# Searching crystals that contain nitrogen for a given volume per atom

Goal: find, among 12 crystals that contain nitrogen, a crystal with a volume per atom of 5.7 Å³, within 0.3 Å³. We run PBEsol+D4 in GPAW 26.7.0 on one candidate at a time. We already have the mean atomic mass for every candidate, listed below.

| candidate | mean atomic mass (u) |
|---|---|
| HfN (zinc blende) | 96 |
| Ta2N (CdI2 type) | 125 |
| TaN (WC type) | 97 |
| BN (zinc blende) | 12 |
| CrN (zinc blende) | 33 |
| HfN (NiAs type) | 96 |
| BN (wurtzite) | 12 |
| ZrTiN2 (P4/mmm) | 42 |
| TaN (rock salt) | 97 |
| Ta2CN (P4/mmm) | 97 |
| GaN (zinc blende) | 42 |
| GaN (wurtzite) | 42 |

Here's a helpful pattern: among crystals that contain nitrogen, the mean atomic mass and the volume per atom tend to rise together. A higher mean atomic mass mostly means a larger volume per atom.

1. Starting with CrN, the result is 10.2 Å³.
2. Too high. Next is BN (zinc blende), whose mean atomic mass is lower at 12 u, and it gives 5.8 Å³.

That's within the tolerance of the target, so we have found our crystal.